We look for a crystal among 8 sheets that contain tellurium whose ionisation energy is 5.152 eV, to within 0.030 eV. Each candidate is calculated in turn with HSE03, using VASP 6.6.1. Structural relaxation had been done separately, with PBE+D3(BJ), prior to the calculations reported here. For each candidate, the band gap is already known from previous calculations. The values are:

| candidate | form | band gap (eV) |
|---|---|---|
| BiSb7Te12 | single layer | 0.98 |
| InTe | parallel, Te over Te | 1.70 |
| Bi3SbTe6 | single layer | 1.21 |
| MnBiSbTe4 | 2 layers | 0.64 |
| MnBi2Te4 | single layer | 1.32 |
| BiSbTe3 | single layer | 1.07 |
| Sb2Te3 | 3 layers | 0.38 |
| Bi2Te3 | 3 layers | 0.66 |

The choice of candidates is guided by earlier results for sheets that contain tellurium, in which a larger band gap mostly came with a higher ionisation energy. The search begins with InTe. Its calculated ionisation energy is 5.483 eV. To bring the value down, we go to a smaller band gap. The candidate MnBi2Te4, at 1.32 eV, gives 5.148 eV. Since this is within the tolerance of the target, no further crystals need to be examined.